Task: find the biaxial strain in the (100) plane at which the density of CuSbS2 (Pnma) reaches 5.344 g/cm³, within 0.020 g/cm³. Calculations use PBEsol in VASP. Runs can only be made at the following settings: -2.4, -1.2, 0, +1.2 and +2.4 %.

Run 1 at 0 %: 5.178 g/cm³. Status: the value is too low. It is known that stretching a crystal usually lowers its density. Setting -2.4 % lies on the side this indicates, and its result is 5.345 g/cm³. The search ends at -2.4 %, where the value is 5.345 g/cm³. Two runs were needed.